## Which of the crystals with the wurtzite structure has the wanted maximum zone-centre phonon frequency without LO shift?

Which of 12 crystals with the wurtzite structure has a maximum zone-centre phonon frequency without LO shift of 642.1 cm⁻¹, within 30.0 cm⁻¹? We calculate the maximum zone-centre phonon frequency without LO shift with PBEsol in VASP, one candidate at a time. From earlier calculations we already know the bulk modulus of every candidate, as the following table shows.

| candidate | bulk modulus (GPa) |
|---|---|
| ZnTe | 50.4 |
| CuI | 49.0 |
| ZnSe | 65.5 |
| LiBr | 21.0 |
| BeO | 217.2 |
| NbN | 243.1 |
| HgSe | 50.9 |
| AlSb | 53.8 |
| AgH | 95.0 |
| SnC | 135.2 |
| BeSe | 79.2 |
| MgSe | 48.0 |

Among crystals with the wurtzite structure, a higher bulk modulus has mostly gone with a higher maximum zone-centre phonon frequency without LO shift in earlier results. This guides which candidate to try next.

The first candidate is HgSe, and its maximum zone-centre phonon frequency without LO shift comes out as 175.4 cm⁻¹.

Because the last result is too low, the next choice is SnC, a crystal with a higher bulk modulus (135.2 GPa). It gives 636.0 cm⁻¹.

That is within the tolerance, so the search ends with this crystal.